A crystal with the wanted bulk modulus among crystals that contain nitrogen

We look for a crystal among 13 crystals that contain nitrogen with a bulk modulus of 74.01 GPa, to within 7.00 GPa. Each run covers one candidate, with PET-OMat-S in UPET 0.3.1. Earlier calculations give the following volume per atom for the candidates:

```
candidate	structure	volume per atom (Å³)
Al2GaIn3N6	P31m	13.5
Si3Sn3N8	Pm	13.6
YSc2In3N6	C2	12.8
Zr3CN2	C2/m	12.4
HfTiV2C2N2	P4/mmm	10.2
Sc2ZrN3	P-3m1	11.7
Cu2PbPN	P4/mmm	16.4
ZrNb2CN2	P3m1	11.6
MgZn3C4N8	C2	13.8
Zr3CrMo4N8	P3m1	10.8
ZrW3N4	C2/m	10.9
ScN	P6_3/mmc	13.6
AlIn3SbN3	Pm	17.8
```

In earlier results for crystals that contain nitrogen, the bulk modulus is mostly lower where the volume per atom is larger. This is used to pick candidates. HfTiV2C2N2 comes first and gives 265.09 GPa. Above target. The next candidate, Cu2PbPN, has a larger volume per atom of 16.4 Å³ and gives 82.03 GPa. The result is above the target, so the next candidate has a larger volume per atom. AlIn3SbN3, at 17.8 Å³, gives 77.89 GPa. This crystal fits the target within tolerance, so the search stops here.